Tuning HfAlPd2 (Heusler) to a chosen minimum optical phonon frequency by varying the pressure

Our aim is a minimum optical phonon frequency of 89.09 cm⁻¹ for HfAlPd2 (Heusler), within 1.00 cm⁻¹. The setting to vary is the pressure, and each run is a PBEsol calculation in VASP. Runs can be done at 0, 4, 8 and 16 GPa, but not at any setting in between or beyond.

A first calculation at 0 GPa yields 81.12 cm⁻¹. The first run used the setting at one end of the range, and its value came out too low. That leaves only settings on one side, so the next run uses 4 GPa. It gives 88.89 cm⁻¹. This result is close enough, so no further runs are needed.